Here the aim was a bulk modulus of 36.95 GPa, within 8.00 GPa, among 12 crystals of 5 elements. Each candidate was calculated in turn at the PET-OMat-S level in UPET. Values of the mean nearest-neighbour distance from earlier calculations are available for all candidates and are collected in the table below.

| candidate | structure | mean nearest-neighbour distance (Å) |
|---|---|---|
| Al3BSbAs2P | Amm2 | 2.274 |
| AlGa2In2As2P3 | Cm | 2.445 |
| CoNi2Pt4IrSi8 | Cm | 2.369 |
| NbWMo2Si2C2 | P3m1 | 2.302 |
| MgHf4ZnI2N6 | I4/mmm | 2.297 |
| ZnCuAgSiTe4 | I-4 | 2.624 |
| Zr4Pd3PtSiGe3 | Pm | 2.618 |
| AlGa3In2Sb4As2 | Cm | 2.632 |
| MgZnCd2Te3Se | Pm | 2.676 |
| MgZn2Cd2CoO6 | Cm | 2.033 |
| Zr2TaNbC2N2 | Pc | 2.232 |
| MgCdCu4Sn2S8 | P-42m | 2.365 |

Earlier results for crystals of 5 elements show that those with a larger mean nearest-neighbour distance mostly have a lower bulk modulus, and this trend guided the choice of candidates.

For Zr4Pd3PtSiGe3, the first candidate, the calculated bulk modulus is 152.20 GPa. Next, MgZnCd2Te3Se was chosen for its larger mean nearest-neighbour distance of 2.676 Å, since the previous value was too high. It yields 38.12 GPa. Accordingly, this is the crystal being sought, found after two runs.